### Finding the pressure that gives Al4GeC2 (R3m) a target volume per atom

At which pressure does the volume per atom of Al4GeC2 (R3m) reach 13.4 Å³, within 0.1 Å³? We answer this with PET-OMat-S calculations in UPET. Only 0, 2, 4 and 8 GPa can be chosen as settings for a run.

At 0 GPa, the starting point, the result is 14.5 Å³. The value so far is too high. Since pressure lowers the volume per atom, the next run uses 2 GPa, which gives 14.2 Å³. A linear estimate from the last two runs puts the target near 7.3 GPa. We run at 8 GPa, the closest available setting, and get 13.4 Å³. Since this lies within the tolerance, we stop here.